# Tuning the lattice parameter b of VPb2Se2ClO8 (P2_1) by pressure

The aim was to find the pressure at which the lattice parameter b of VPb2Se2ClO8 (P2_1) came to 5.2669 Å, within 0.0070 Å. The runs used PBEsol in VASP. Only a fixed set of settings was available for the simulations: 0, 2, 4 and 6 GPa.

The first run, at 0 GPa, gave 5.2796 Å.
With the current value too high, the search drew on a basic fact: pressure usually shortens the lattice parameters. Following it, the next run was made at 2 GPa and gave 5.2452 Å.
The search ended without a match. Between 0 GPa and 2 GPa, adjacent in the list of settings, the result passed through 5.2669 Å, but neither run was close enough. The nearer result belonged to 0 GPa, at 5.2796 Å. Drawing a straight line between the two suggested the target would be reached at roughly 0.7 GPa.